Which of 12 crystals of space group R3m has a minimum optical phonon frequency of 20.3 cm⁻¹, within 3.0 cm⁻¹? We answer this one candidate at a time. Each calculation uses PET-OMat-S in UPET.

The mean atomic mass is known for all candidates. The table gives it.

```
candidate    mean atomic mass (u)
GaInP2                       61.6
GaInAs2                      83.6
Sc4AlIn2N7                   38.2
Mg2Pb3Se2S3                  92.4
Al2Co2Cu                     47.1
Ga3In4Sb7                   108.6
Cd5Hg3SeS7                   91.7
Al2GaBSbAs5                  63.1
Fe3SiSn                      62.9
Zn3HgTe3Se                  107.3
In4As3P                      89.4
Si5Sn2                       54.0
```

Earlier results for crystals of space group R3m show a pattern. Those with a higher mean atomic mass mostly have a lower minimum optical phonon frequency. This guides the choice.

The first candidate is Zn3HgTe3Se. Its minimum optical phonon frequency comes out as 23.5 cm⁻¹. The value is too high. We choose Ga3In4Sb7, whose mean atomic mass is higher, at 108.6 u. It returns 19.7 cm⁻¹. That is the crystal we wanted. The search took two runs.